Tuning the band gap of MgZnO2 (P3m1) by strain along [0001] under uniaxial stress

For MgZnO2 (P3m1), the strain along [0001] under uniaxial stress is varied until the band gap is within 0.007 eV of 1.647 eV. The runs use PBEsol in VASP 6.6.1. No runs can be made at settings other than 0, +1.5, +3 and +4.5 %.

A first run at 0 % yields 1.692 eV. The first run used the setting at one end of the range. Its value was too high. Only settings on one side are left, so +3 % is next. It gives 1.627 eV. A straight line through the last two runs reaches the target at about +2.1 %. The nearest available setting is +1.5 %, which gives 1.663 eV. The search ends without a setting inside the tolerance. Of the two neighbours +1.5 % and +3 %, which bracket 1.647 eV, the closer result comes from +1.5 %, with 1.663 eV. Interpolating linearly between them gives about +2.2 %.